This search goes through 8 crystals of space group P3m1 to find one with a density of 3.48 g/cm³, within 0.20 g/cm³. The density is calculated for one candidate at a time, using PBE+D3(BJ) in VASP. For each candidate the mean atomic mass is already available:

```
candidate   mean atomic mass (u)
AlP2N3                      21.8
ZrPt3Se4S4                  93.4
ZrHf3Se5S3                  93.1
MoTeS                       85.2
VW3SeS7                     75.5
PtW2S6                      83.9
SiGeP2                      40.7
NbSnTe4                    120.3
```

For crystals of space group P3m1, earlier results suggest that the mean atomic mass and the density tend to rise together: a higher mean atomic mass mostly means a higher density. That guides which candidate to try. Our first calculation is for NbSnTe4. The result is 7.08 g/cm³. Too high, so the next candidate should have a lower mean atomic mass. We take VW3SeS7 (75.5 u) and get 7.16 g/cm³. VW3SeS7 does not follow the rule of thumb: its result moved away from the target. So the mean atomic mass is not everything, and we continue. To bring the value down, we choose a crystal with a lower mean atomic mass, namely AlP2N3 (21.8 u). The result is 3.36 g/cm³. So this crystal matches within the tolerance, and the search stops here.